Using Quantum ESPRESSO with r2SCAN, candidates among 8 crystals that contain lithium are calculated one by one until one has an effective hole mass of 1.76 mₑ, within 0.05 mₑ. Geometries come from an earlier relaxation with PBE.

The table below gives the minimum direct gap of the candidates as found in earlier calculations.

| candidate | structure | minimum direct gap (eV) |
|---|---|---|
| LiHS | Pmc2_1 | 3.9 |
| Li2TaNbS6 | R3 | 1.1 |
| LiAgH2 | Pmn2_1 | 2.4 |
| LiNbS3 | R3c | 1.2 |
| LiTaO3 | R-3 | 4.6 |
| Li3AgO3 | P4_2/mnm | 1.7 |
| RbLiNb2O6 | R3 | 4.4 |
| Li4AgI5 | I4/mmm | 3.3 |

Among crystals that contain lithium, a larger minimum direct gap mostly goes with a larger effective hole mass, according to earlier results. The choice follows this.

First candidate: LiHS, with an effective hole mass of 0.99 mₑ. The result lies below the target. The next candidate therefore has a larger minimum direct gap: LiTaO3, at 4.6 eV, which gives 1.81 mₑ. That matches. Search done after two runs.